**Finding the pressure that gives ZrNbCN (R3m) a target volume per atom**

Target: a volume per atom of 11.42 Å³ for ZrNbCN (R3m), to within 0.02 Å³, by varying the pressure. Calculations were done with MACE-MPA-0 in MACE 0.3.16. Only 0, 2.5, 5 and 10 GPa can be used as settings for the runs.

At 0 GPa the result is 11.82 Å³. Pressure lowers the volume per atom, as is well established. With the value too high, the search moves to 2.5 GPa and obtains 11.71 Å³. Drawing a straight line through the last two results suggests about 9.1 GPa. The nearest setting we can use is 10 GPa, giving 11.43 Å³. That meets the tolerance, and the search finishes after three runs.